Target: a minimum direct gap of 1.842 eV within 0.200 eV. Candidates: 11 crystals of three elements. Calculations: SCAN, VASP, one at a time. The geometries used here come from a relaxation with r2SCAN.

The table gives the known mean atomic mass of each candidate.

| candidate | structure | mean atomic mass (u) |
|---|---|---|
| Al5B2N7 | R3m | 18.2 |
| W2MoO9 | P4/mmm | 50.6 |
| HfSi3O8 | P2/m | 32.6 |
| Rb2PtCl6 | Fm-3m | 64.3 |
| AgNbO3 | cubic perovskite | 49.8 |
| ZrSiO4 | I4_1/amd | 30.6 |
| VGaO4 | C2/m | 30.8 |
| Si2GeO6 | C222 | 25.0 |
| La2Hf2O7 | Fd-3m | 67.9 |
| Ga2CdSe4 | I-4 | 81.1 |
| Rb2PdBr6 | Fm-3m | 84.1 |

Trend for crystals of three elements from earlier results: higher mean atomic mass, mostly smaller minimum direct gap. The candidates are chosen accordingly.

The first candidate is W2MoO9. Its minimum direct gap: 0.904 eV. Since the last result is too low, the next candidate has a lower mean atomic mass: HfSi3O8, at 32.6 u, giving 2.278 eV. Since the last result is too high, the next candidate has a higher mean atomic mass: AgNbO3, at 49.8 u, giving 1.912 eV. The result matches the target 1.842 eV, so this is the crystal looked for. The search stops after three runs.